Finding a crystal with a set elastic constant C44 among crystals of space group P6/mmm

This search covers 15 crystals of space group P6/mmm. It looks for an elastic constant C44 of 76 GPa, within 2 GPa. Each run is a MACE-MPA-0 calculation in MACE 0.3.16 for a single candidate. The formation energy of each candidate is known from earlier calculations. The values are listed below.

```
candidate   formation energy (eV/atom)
NdMn6Si6                       -0.4120
GaCo3Ge2                       -0.2723
FeCoSn2                        -0.0690
MnIrGe2                        -0.0734
EuYAl6Ru4                      -0.5179
YCo3Ir2                        -0.1976
YMn6Si4Ge2                     -0.3989
LaNi3B2                        -0.3670
YGa2                           -0.6763
LaYRu6B4                       -0.4292
In2Ni3Sn                       -0.2150
NbCo6Si6                       -0.4996
KFe2Hg9                         0.1806
LaEuAl6Ru4                     -0.4944
ThCu2                          -0.2066
```

Earlier results cover crystals of space group P6/mmm. Within this group, the elastic constant C44 is mostly lower when the formation energy is higher. This trend guides the next choice.

The first calculation is for YCo3Ir2. The result is 68 GPa. The last result is too low. A crystal with a lower formation energy is next. This is GaCo3Ge2, with a formation energy of -0.2723 eV/atom. It gives 77 GPa. This is the crystal looked for. The search concludes.